Question: which of 10 films that contain selenium has an electron affinity of 3.8 eV, within 0.1 eV? The electron affinity is calculated for one candidate at a time with HSE06@PBE in GPAW 26.7.0. The crystal structures were relaxed beforehand with PBE.

Band gap of each candidate, from earlier calculations:

| candidate | crystal structure | film | band gap (eV) |
|---|---|---|---|
| Mg3Se2S(11-20) | P3m1 | 6.2 Å | 3.6 |
| SnSe2(110) | I-42d | 8.9 Å | 2.2 |
| In2CdSe4(101) | I-42m | 15.9 Å | 1.6 |
| RbLuSe2(11-20) | R-3m | 8.3 Å | 3.0 |
| Zn4TeSeS2(010) | Cm | 6.1 Å | 3.0 |
| ZrGeSeO3(001) | – | 11 Å, Se at the surface | 1.2 |
| ZnCd2Se2S(010) | Cm | 6.3 Å | 2.5 |
| SnPbTeSe(11-20) | R3m | 4.5 Å | 1.6 |
| Bi2Se3(100) | Pnma | 11.7 Å | 1.6 |
| ZnCd3Se2S2(010) | Cm | 10.4 Å | 2.3 |

The choice of candidate relies on earlier results for films that contain selenium, in which a larger band gap mostly came with a smaller electron affinity.

Run 1: ZrGeSeO3(001). Result 4.0 eV.

The result is too high. The next candidate is In2CdSe4(101), with a larger band gap of 1.6 eV. It gives 4.8 eV.

Contrary to the expected trend, In2CdSe4(101) ends up further from the target. The band gap does not account for everything. Since the value is above the target, ZnCd2Se2S(010) follows, with its larger band gap of 2.5 eV. It gives 3.9 eV.

This crystal meets the target within tolerance, found after three runs. End of search.